The aim was to find the share of Si replaced by Ge at which the density of SiO2 (P6_3/mmc) reached 2.689 g/cm³, within 0.040 g/cm³. Each run was a PBEsol calculation in GPAW. Runs were possible only at 0, 25, 50, 75 and 100 %.

A first run was made at 25 %, giving 2.149 g/cm³. The value was below the target. With only one run the direction was unknown, so a second run followed at 50 %, giving 2.359 g/cm³. From the last two runs, a linear estimate placed the target near 89 %. The closest setting that could be used was 100 %, where the value was 2.699 g/cm³. The target of 2.689 g/cm³ was reached at 100 %, with 2.699 g/cm³, after three runs.